At which pressure does the Debye temperature of NbFeSb (half-Heusler) reach 415 K, within 1 K? Calculations with PBEsol in VASP 6.6.1 answer this. The possible settings are 0, 3, 6 and 12 GPa, and no others.

Starting at 12 GPa, we obtain 436 K.

With the first run at an extreme setting and its value too high, the search can only continue to one side. 3 GPa gives 415 K.

The result is within tolerance, which ends the search after two runs.